# Locating a crystal with a specified Young's modulus among crystals that contain zinc

The question was which of 12 crystals that contain zinc had a Young's modulus of 62.17 GPa, within 4.00 GPa. The Young's modulus was calculated for one candidate at a time with PET-OMat-S in UPET 0.3.1. The volume per atom of each candidate was already known from earlier calculations and is listed below.

```
candidate           volume per atom (Å³)
Mg2ZnHg2Te5 (Cm)                    34.3
ZnHg2Se3 (C2)                       27.2
ZnCr4NiSe8 (F-43m)                  20.4
Mg6Zn2CN (P4/mmm)                   16.4
Zn2Ga2C3 (R3m)                      12.6
ZnNiSi2O6 (C2/c)                    11.3
Zn5TeS4 (I-4m2)                     21.9
Zn2CdHgS4 (P1)                      23.2
Sr2ZnOsO6 (P4/mmm)                  13.1
Mg2Zn2Te2SeS (Pm)                   27.4
Zn2Cu5 (R-3m)                       12.5
Zn3GaNi3Pb (Amm2)                   14.6
```

Among crystals that contain zinc, earlier results had shown that a larger volume per atom was mostly accompanied by a lower Young's modulus. I used this to choose the next candidate.

1. The search began with Mg2Zn2Te2SeS, which gave 48.92 GPa.
2. Since the result was too low, the next candidate was chosen with a smaller volume per atom. This was Zn2CdHgS4 (23.2 Å³), which gave 62.55 GPa.

With this result the crystal being looked for had been found, after two runs.